The target is a band gap of 2.55 eV for AlGa2N3 (P3m1). A deviation of up to 0.02 eV is acceptable. We change the biaxial strain in the (0001) plane and calculate with r2SCAN in VASP 6.6.1. Only the following settings can be chosen for a run: 0, +1, +2 and +3 %.

Our starting point is 0 %. There the calculation gives 2.78 eV. The first run sat at one end of the range of settings, and its result came out too high. That leaves settings on one side only. The next run, at +1 %, gives 2.70 eV. The last two runs define a straight line. That line hits the target near +2.9 %. We run at +3 %, the nearest setting, and obtain 2.36 eV. A linear estimate from the last two runs points to about +1.9 %. We cannot use that exact value. The closest setting is +2 %, and it gives 2.55 eV. This result is within the tolerance. No more runs are needed.

Here are all the runs from this text, one per row, in the order they were made.

| strain (%) | band gap (eV) |
|---|---|
| 0 | 2.78 |
| 1 | 2.70 |
| 3 | 2.36 |
| 2 | 2.55 |